The task is to find the biaxial strain in the (0001) plane at which the band gap of Ga4Br7 (R-3m) reaches 1.837 eV, within 0.006 eV. PBEsol calculations in GPAW 26.7.0 provide the answer. The setup permits calculations at -0.75, 0, +0.75 and +1.5 % and at no other settings.

The search begins at 0 %, which gives 1.800 eV. The value falls short of the target. A single run gives no direction, so we try +0.75 % next and get 1.764 eV. A straight line through the last two runs reaches the target at about −0.77 %. The nearest available setting is −0.75 %, which gives 1.839 eV. That result meets the tolerance, and the search ends after three runs.